Our goal is an electron affinity of 4.877 eV, within 0.080 eV, and the candidates are 15 films with (100) faces. Each is calculated separately with HSE06@PBE using GPAW. Before these calculations, the crystal structures had been relaxed with a different method, namely LDA. The table below lists, for each candidate, the band gap obtained in earlier calculations.

```
candidate	crystal structure	film	band gap (eV)
Ga3InO6(100)	–	12 Å, In at the surface	3.869
In3AsP2(100)	Imm2	6.3 Å	1.060
RbGaF4(100)	I-4m2	7.4 Å	7.445
Cd2SeS(100)	Pmn2_1	8.3 Å	2.632
Li2LuCl5(100)	I4/m	12.1 Å	4.993
NaAg2SbS4(100)	I-42m	6.1 Å	2.434
TaAlO4(100)	I-4m2	3.8 Å	6.162
GaTlSe2(100)	I4/mcm	15.6 Å	0.958
Al3AsP2(100)	Imm2	3.9 Å	2.998
SnO2(100)	I4_1/amd	8.0 Å	3.296
ZnGeN2(100)	Pna2_1	13.5 Å	2.419
AlGaO3(100)	C2/m	17.3 Å	5.200
GaIn2P3(100)	Imm2	8.0 Å	1.952
Li3AlGa2O6(100)	C2/m	4.3 Å	3.923
AlGa3O6(100)	–	12 Å, Al at the surface	4.561
```

For films with (100) faces, earlier results suggest that the band gap and the electron affinity tend to move in opposite directions: a larger band gap mostly comes with a smaller electron affinity. This guides the choice of candidates.

Our first calculation is for AlGa3O6(100), and it returns an electron affinity of 3.457 eV. Since the value lies below the target, we turn to a crystal with a smaller band gap, namely In3AsP2(100) with 1.060 eV, and obtain 4.388 eV. That result is too low, so a crystal with a smaller band gap comes next: GaTlSe2(100), whose band gap is 0.958 eV. It gives 4.825 eV. This is within the tolerance around the target of 4.877 eV, so the crystal sought has been found.